Which of the crystals that contain antimony has the wanted maximum zone-centre phonon frequency without LO shift

Among 12 crystals that contain antimony, which one has a maximum zone-centre phonon frequency without LO shift of 538.82 cm⁻¹ (within 20.00 cm⁻¹)? We compute candidates singly with PET-MAD-S 1.6 in UPET.

We start from the known mean atomic mass of all candidates:

| candidate | structure | mean atomic mass (u) |
|---|---|---|
| Al3In3Sb4As2 | P3m1 | 88.5 |
| Li2VSbO6 | R-3 | 28.3 |
| In5SbAs2P2 | Imm2 | 90.8 |
| AlGaInSb3 | Imm2 | 96.1 |
| Cd3SbAs | Cmme | 106.8 |
| Zn2Sn2SbAsP2 | P1 | 78.4 |
| Ga2InSb3 | Imm2 | 103.3 |
| Al2GaSbN2 | Cm | 45.6 |
| Al2Ga4SbAs5 | Pm | 69.1 |
| Sb2CS | R3m | 71.9 |
| AlSb | zinc blende | 74.4 |
| In5SbAs3P | Cm | 95.2 |

Earlier results for crystals that contain antimony show that those with a higher mean atomic mass mostly have a lower maximum zone-centre phonon frequency without LO shift. We use this to guide the choice.

The search begins with AlGaInSb3 and obtains 317.09 cm⁻¹. That is too low, so we take a crystal with a lower mean atomic mass: Sb2CS, with 71.9 u. It gives 542.72 cm⁻¹. With this the target 538.82 cm⁻¹ is reached, and this crystal is our answer. The search uses two runs.